It is to be determined at which strain along [010] under uniaxial stress a volume per atom of 10.53 Å³ ± 0.01 Å³ is obtained for Hf4Ti3N7 (C2/m). PET-OMAD-S calculations are run in UPET for this. The runs are restricted to -2, -1, 0, +1 and +2 %.

The first run is made at +1 %, and 10.62 Å³ is obtained.

Because stretching a crystal usually gives it more volume, a value that is too high indicates on which side the next setting should lie. The setting -1 % was taken and yielded 10.53 Å³. The target of 10.53 Å³ is reached within the tolerance. No further settings were tried.